Task: find, among 12 crystals that contain copper, a crystal whose volume per atom is 24.317 Å³ (tolerance 0.500 Å³). Method: r2SCAN+D3(BJ)-ATM, program: unnamed code, one candidate per run. The mean atomic mass is already known for each candidate and is listed below.

| candidate | structure | mean atomic mass (u) |
|---|---|---|
| AlCuSe2 | I-42d | 62.1 |
| AlGaCu2O4 | R-3m | 36.0 |
| NbCu3S4 | P-43m | 51.5 |
| Cu2S | P4_32_12 | 53.1 |
| CuScO2 | R-3m | 35.1 |
| GaCuSe2 | I-42d | 72.8 |
| GaCuTe2 | I-42d | 97.1 |
| InCuSe2 | I-42d | 84.1 |
| Cu2ZnSnS4 | I-42m | 54.9 |
| Ba2CuO2F | R-3m | 64.9 |
| Sr2ZnCu2S2O2 | I4/mmm | 51.5 |
| Al2Cu | Cmcm | 39.2 |

Within crystals that contain copper, earlier results show that candidates with a higher mean atomic mass mostly have a larger volume per atom. The next candidate is chosen accordingly.

We start with Ba2CuO2F. The result is 21.249 Å³.

Since the value is below the target, we move to a higher mean atomic mass and take GaCuSe2, whose mean atomic mass is 72.8 u. The result is 21.549 Å³.

Too low. Next is a crystal with a higher mean atomic mass, namely InCuSe2 (84.1 u), which gives 24.263 Å³.

The result is within the tolerance, so this is the crystal that was looked for.